Finding the shear strain between [100] and [001] that gives Fe5Co6Pt (Pmmm) a chosen mean nearest-neighbour distance

The task is to find the shear strain between [100] and [001] at which Fe5Co6Pt (Pmmm) has a mean nearest-neighbour distance of 2.355 Å, within 0.002 Å, using LDA in VASP 6.6.1. Calculations are available only at 0, +1.8, +3.6 and +5.4 %.

Starting at 0 %, the value is 2.383 Å. At the first setting, which lies at one end of those available, the value is too high. It follows that the next candidate is +3.6 %. This run gives 2.355 Å. This meets the target of 2.355 Å within the tolerance after two runs.